We look among 12 crystals that contain hafnium for a bulk modulus of 262 GPa, within 8 GPa. The bulk modulus is computed for a single candidate at a time, using SevenNet-l3i5 in SevenNet.

The volume per atom of every candidate is already known from earlier calculations. Here they are.

| candidate | structure | volume per atom (Å³) |
|---|---|---|
| HfTiN2 | P4/mmm | 10.8 |
| Hf4Al2CN | P-3m1 | 16.5 |
| CsRbHfCl6 | F-43m | 33.1 |
| ZrHfCN | P3m1 | 12.6 |
| ZrHfTi2VN5 | Imm2 | 10.5 |
| HfTi2Pb3O9 | Pmm2 | 13.9 |
| ZrHfMn2Si2 | P-62m | 15.3 |
| Hf3Ti5N8 | P4mm | 10.5 |
| Ba3Zr2HfO9 | P-3m1 | 15.2 |
| ZrHfTiGeO8 | I-4 | 10.8 |
| Zr3Hf3O2 | P312 | 17.9 |
| HfTaC2 | P-3m1 | 12.5 |

A rule of thumb guides the next pick. In earlier results for crystals that contain hafnium, those with a larger volume per atom mostly have a lower bulk modulus. We start with ZrHfTiGeO8. The result is 205 GPa. The result is below the target. We turn to a crystal with a smaller volume per atom: ZrHfTi2VN5, at 10.5 Å³. Its result is 262 GPa. So the search has found its crystal. It took two runs.